### Screening crystals of three elements for a prescribed effective electron mass

The aim is to find, among 11 crystals of three elements, a crystal whose effective electron mass equals 0.806 mₑ to within 0.030 mₑ. Candidates are evaluated successively by RPBE calculations with SIESTA. Structural relaxation preceded the present calculations and was carried out with PBEsol.

Previously calculated values of the band gap are available for all candidates and are reported in the table that follows.

| candidate | structure | band gap (eV) |
|---|---|---|
| CdSnO3 | R32 | 0.585 |
| SiGeO4 | I4_1md | 2.989 |
| GaCuO2 | P6_3/mmc | 1.069 |
| MgSnO3 | R-3 | 2.878 |
| Li8SeO3 | Pm-3m | 2.706 |
| Ta2Zn2O7 | Fd-3m | 2.109 |
| Zr3Hf2O10 | R-3m | 3.468 |
| SrZrO3 | Pnma | 3.767 |
| Cd3Te2S | Imm2 | 0.878 |
| HfSi3O8 | P3 | 5.569 |
| Cd3Se2S | Imm2 | 1.052 |

Among crystals of three elements, previous calculations indicate that a larger band gap generally accompanies a larger effective electron mass, and the selection is made accordingly.

1. The first candidate is MgSnO3, with a calculated effective electron mass of 0.298 mₑ.
2. The value lies below the target. The next candidate, SrZrO3, has a larger band gap of 3.767 eV and gives 0.671 mₑ.
3. The result being too low, the search proceeds to HfSi3O8, whose band gap of 5.569 eV is larger. It returns 0.913 mₑ.

The search thus closes without a result. Within the framework of the guiding rule, the results indicate that the wanted crystal should have a band gap from 3.767 eV to 5.569 eV, a range that contains none of the untried candidates. The closest result, obtained for HfSi3O8, was 0.913 mₑ.